The question was at which thickness of a film with (110) faces the density of states near the Fermi level of Sc2Ta2GaAs (F222) would come to 0.871 states/eV per atom, with a tolerance of 0.010 states/eV per atom. Calculations with PBE in CP2K 2026.2 were used to answer it. The available settings were 4.5, 6.8, 9.1 and 11.4 Å, and no runs were made at other values.

The search began with a run at 6.8 Å and a result of 0.749 states/eV per atom.

The value was below the target. Since a single run gave no direction, we tried 4.5 Å next, which gave 0.868 states/eV per atom. This was within the tolerance, and the search ended there.